Here is the question. At which biaxial strain in the (001) plane does the density of NiPd5Ge3 (Amm2) reach 10.25 g/cm³, within 0.01 g/cm³? We answer it with r2SCAN calculations in VASP. The catch is that runs exist for -2.4, -1.6, -0.8 and 0 % and for nothing in between.

First try: -1.6 %. That gives 10.37 g/cm³. The value came out too high. What we know is that stretching a crystal usually lowers its density. So -0.8 % is the sensible next step. It gives 10.31 g/cm³. A linear estimate from the last two points puts the target near 0.00 %. We run at 0 %, the closest available setting. That gives 10.25 g/cm³. That is close enough to the target. The search took three runs.